**Screening of films that contain silicon for a target density of states near the Fermi level**

Which of 13 films that contain silicon has a density of states near the Fermi level of 0.315 states/eV per atom, within 0.020 states/eV per atom? The density of states near the Fermi level is calculated with PBE in VASP, one candidate at a time. The table gives the mean nearest-neighbour distance of the candidates, known from earlier calculations.

```
candidate      crystal structure                     film  mean nearest-neighbour distance (Å)
NiIrSi2(010)              Pmc2_1                   12.0 Å                                2.329
HfNi2Si2(100)             I4/mmm                    3.8 Å                                2.332
NiSi(100)                   Pnma                   10.4 Å                                2.283
Ni2MoSi3(111)                  –  13 Å, Mo at the surface                                2.327
HfTaSi(010)                 Amm2                    5.3 Å                                2.649
CaSi(001)                   Cmcm                    5.8 Å                                2.745
HfSi(001)                   Pnma                    7.9 Å                                2.555
RhSi(010)                 P2_1/c                    9.2 Å                                2.390
WSiGe(001)                     –   8 Å, Ge at the surface                                2.635
VPtSi(110)          half-Heusler                    8.2 Å                                2.465
AlRu2Si(110)                   –   8 Å, Si at the surface                                2.525
TiMoSi4(110)                F222                    8.2 Å                                2.490
VFeCoSi(110)               F-43m                    6.0 Å                                2.373
```

Earlier results for films that contain silicon show that those with a larger mean nearest-neighbour distance mostly have a higher density of states near the Fermi level. This guides the choice among the candidates.

1. For the first candidate, HfTaSi(010), the density of states near the Fermi level comes out as 0.658 states/eV per atom.
2. The result is too high. A crystal with a smaller mean nearest-neighbour distance follows, RhSi(010) at 2.390 Å, and gives 0.316 states/eV per atom.

This crystal meets the target of 0.315 states/eV per atom within the tolerance and is the one that was looked for.